### A crystal with a chosen minimum direct gap among films that contain antimony

Among 12 films that contain antimony, one with a minimum direct gap of 1.0 eV is sought. The tolerance is 0.1 eV. Candidates are calculated one after the other with r2SCAN in VASP. The table below shows the mean nearest-neighbour distance for each candidate. These values come from earlier calculations.

| candidate | crystal structure | film | mean nearest-neighbour distance (Å) |
|---|---|---|---|
| Al2SbAs(11-20) | P3m1 | 12.5 Å | 2.50 |
| NaZnSb(100) | P4/nmm | 11.0 Å | 2.84 |
| Sb2O3(001) | Pccn | 5.4 Å | 1.98 |
| CaZn2Sb2(10-11) | P-3m1 | 13.6 Å | 2.75 |
| In5Sb3As2(11-20) | R3m | 6.7 Å | 2.73 |
| NaSbO3(100) | Pnma | 8.2 Å | 2.00 |
| CdSiSbN(11-20) | P3m1 | 5.9 Å | 2.02 |
| AlIn2Sb3(010) | Imm2 | 13.6 Å | 2.74 |
| Ga3Sb2P(100) | Imm2 | 6.2 Å | 2.45 |
| Ga5Sb2As2P(11-20) | R3m | 6.2 Å | 2.47 |
| Al3Ga2Sb5(11-20) | R3m | 6.5 Å | 2.66 |
| BSbO4(100) | I-4 | 9.6 Å | 1.52 |

The candidates are films that contain antimony. For such films that contain antimony, earlier results link a larger mean nearest-neighbour distance with a smaller minimum direct gap in most cases. The choice relies on this link. AlIn2Sb3(010) is calculated first. Its minimum direct gap is 1.2 eV. The result is above the target. So a crystal with a larger mean nearest-neighbour distance comes next: NaZnSb(100), at 2.84 Å. It yields 0.2 eV. The last two results define a straight line. It reaches the target at a mean nearest-neighbour distance of roughly 2.76 Å. CaZn2Sb2(10-11), at 2.75 Å, is the nearest remaining crystal. It yields 0.7 eV. In total, three runs were made. None produced the wanted crystal. Judging by the results and the guiding rule, the mean nearest-neighbour distance sought lies between 2.74 Å and 2.75 Å. No remaining candidate has a mean nearest-neighbour distance in that span. The closest value, 1.2 eV, belongs to AlIn2Sb3(010).